Finding the share of In replaced by Al that gives In4Sb2AsP (Pm) a wanted mean nearest-neighbour distance

The aim is to find the share of In replaced by Al at which In4Sb2AsP (Pm) has a mean nearest-neighbour distance of 2.558 Å, to within 0.009 Å. Runs are made with PET-OMat-S+D3(BJ) in UPET. Possible runs are restricted to the settings 0, 37.5, 62.5, 87.5 and 100 %.

At 87.5 % the result is 2.481 Å. That is lower than wanted, but from one run the direction is unclear. A run at 37.5 % gives 2.555 Å. Since this lies within the tolerance, the setting is accepted and the search ends.